### Choosing the biaxial strain in the (001) plane that gives In2Ag (I4/mcm) a target volume per atom

The task: find the biaxial strain in the (001) plane at which In2Ag (I4/mcm) has a volume per atom of 23.67 Å³, give or take 0.02 Å³. Each trial is a PBE calculation run in VASP. The available settings are limited to -0.8, 0, +0.8 and +1.6 %.

Run one is at +0.8 % and yields 23.57 Å³. So far the result is too low. Here it helps that stretching a crystal usually gives it more volume. Following that, we move to +1.6 %, which gives 23.68 Å³. We are within the tolerance now, and the search stops. Interpolated between the calculated points, the exact value of 23.67 Å³ falls near +1.527 %.